Using PBE+D3(BJ) in CP2K, I search for the pressure that gives GeSiC2 (R3m) a density of 4.506 g/cm³, with a tolerance of 0.020 g/cm³. Calculations can be run at 0, 1.5, 3 and 4.5 GPa, but not at values in between or beyond these.

My first run is at 3 GPa and gives 4.444 g/cm³.

At this point the result was too low. It is known that pressure raises the density, so the next run used 4.5 GPa and gave 4.495 g/cm³. With that, the target is met and no further runs are needed.